Selecting among crystals that contain sulfur by band gap

The question is which of 11 crystals that contain sulfur has a band gap of 1.618 eV, within 0.060 eV. The band gap is calculated with r2SCAN in VASP, one candidate at a time. Earlier calculations provide the formation energy of all candidates, as summarized below.

| candidate | structure | formation energy (eV/atom) |
|---|---|---|
| Sn2Te3S | R-3m | -0.19 |
| Rb2Pt3S4 | Fmmm | -0.86 |
| Sn4Se3S | P4/mmm | -0.40 |
| PdPtS2 | I4_122 | -0.51 |
| ZnS | NiAs type | -0.64 |
| Sn4TeS3 | Pm-3m | -0.28 |
| AlGaTeS2 | Pmm2 | -0.87 |
| Cd3SeS2 | R3 | -0.78 |
| ZnNiS4 | P2_1/c | -0.40 |
| GeS | wurtzite | -0.03 |
| IrHS2 | R3m | -0.37 |

Earlier results for crystals that contain sulfur show that those with a higher formation energy mostly have a smaller band gap, and this guides the choice of candidates. Calculation starts with PdPtS2, whose band gap comes out at 0.161 eV. This is too low, so a crystal with a lower formation energy is next: AlGaTeS2, with -0.87 eV/atom. It gives 2.616 eV. The last two results, taken along a straight line, suggest a formation energy of roughly -0.72 eV/atom. Among the candidates left, Cd3SeS2 with -0.78 eV/atom is the closest match and gives 1.366 eV. A linear estimate from the last two results places the target near a formation energy of -0.80 eV/atom. The closest remaining candidate is Rb2Pt3S4 (-0.86 eV/atom), which yields 1.607 eV. This is the crystal sought, and the search ends.